Among 8 single layers that contain sulfur I want to find one with an electron affinity of 3.764 eV, within 0.080 eV. The electron affinity is computed with PBEsol in GPAW for one candidate after another. From earlier calculations I already know the band gap of each candidate:

| candidate | band gap (eV) |
|---|---|
| GeSn3TeSe4S3 | 0.3 |
| Sb2AsPS8 | 0.7 |
| HfSn3Se4S4 | 0.3 |
| CdSnSb2S6 | 0.8 |
| HgBiSe2S | 0.7 |
| ZrHfSnS6 | 1.0 |
| Zr2TiSnS8 | 0.6 |
| Sn4S3O | 1.5 |

Within single layers that contain sulfur, earlier results point to a trend: the band gap and the electron affinity mostly move in opposite directions. I choose the next candidate with this in mind.

My first choice is HfSn3Se4S4, with a result of 5.840 eV. The result is too high. The next candidate should have a larger band gap, so I take Sn4S3O, with 1.5 eV, and obtain 3.447 eV. The result is too low. The next candidate should have a smaller band gap, so I take ZrHfSnS6, with 1.0 eV, and obtain 5.486 eV. Let me sum up where the search stands after three runs. Judging by the results and the rule I followed, the band gap I need lies between 1.0 eV and 1.5 eV. No candidate left untried has a band gap in that window. The best I found was 3.447 eV, for Sn4S3O.